At which biaxial strain in the (100) plane does the band gap of Si3Ge3N8 (Pm) reach 2.97 eV, within 0.03 eV? Calculations with PBE in VASP answer the question. Calculations are available only at 0, +1, +2 and +3 %.

The first run, at +2 %, gives 2.64 eV.

The result lies below the target. Since one run cannot show the direction, a second one is made at +3 %. It yields 2.45 eV.

By a linear estimate from the last two runs, the target lies at about +0.3 %. The closest setting that can be used is 0 %, and it gives 2.95 eV.

Since the value is now within the tolerance, no further runs are needed. The search took three runs in all.